The target is a volume per atom of 11.92 Å³ for Na6WSiO8 (P2), with a tolerance of 0.02 Å³. We vary the biaxial strain in the (100) plane and compute each setting with PET-OMAD-S in UPET. The setup permits runs at -1, -0.5, 0, +0.5 and +1 %. No intermediate or further settings enter the calculation.

We begin with a run at -0.5 %. It gives 11.73 Å³.

The current value is too low. Since stretching a crystal usually gives it more volume, the search moves to +0.5 %, which gives 11.91 Å³.

With this result inside the tolerance around the target of 11.92 Å³, the search concludes after two runs.